Locating a required elastic constant C11 among crystals of space group P-4m2

Among 9 crystals of space group P-4m2, we seek an elastic constant C11 of 159 GPa, within 4 GPa. Each trial is one MACE-MPA-0+D3(BJ) calculation in MACE.

From earlier calculations, the candidates have the following values of mean nearest-neighbour distance.

\begin{tabular}{lr}
\hline
candidate & mean nearest-neighbour distance (Å) \\
\hline
LiInSe2 & 2.5160 \\
GaIn3Bi2As2 & 2.6953 \\
YGaN2 & 2.0730 \\
InAgSe2 & 2.6255 \\
AlBP2 & 2.0796 \\
In2SbP & 2.6484 \\
InAlSb2 & 2.7049 \\
GaAlSb2 & 2.6537 \\
GaAlAs2 & 2.4534 \\
\hline
\end{tabular}

For crystals of space group P-4m2, earlier results show that those with a larger mean nearest-neighbour distance mostly have a lower elastic constant C11, so the choice follows mean nearest-neighbour distance. First, InAgSe2. Its elastic constant C11 comes out as 65 GPa. Too low, so the next pick has a smaller mean nearest-neighbour distance: AlBP2, 2.0796 Å, giving 129 GPa. The result is below the target, so we move to a smaller mean nearest-neighbour distance and take YGaN2, at 2.0730 Å. Result: 194 GPa. Solution. To reach 159 GPa, the wanted crystal would need a mean nearest-neighbour distance between 2.0730 Å and 2.0796 Å, as follows from the results and the search rule. No untried candidate falls in this interval, and the search closes here. The closest value obtained was 129 GPa, for AlBP2.